In this exercise, the pressure is varied until the minimum direct gap of ScAl2InN4 (P3m1) equals 1.646 eV within 0.006 eV. The values are calculated with PBE using VASP 6.6.1. Calculations are available only at the following settings: 0, 3, 6 and 9 GPa.

A first calculation at 0 GPa gives a value of 1.602 eV. The first run was placed at one end of the range of settings, and its result came out too low. Only settings on one side are left to try, so the search moves to 3 GPa, which gives 1.644 eV. This value is close enough to 1.646 eV, and the search is complete after two runs.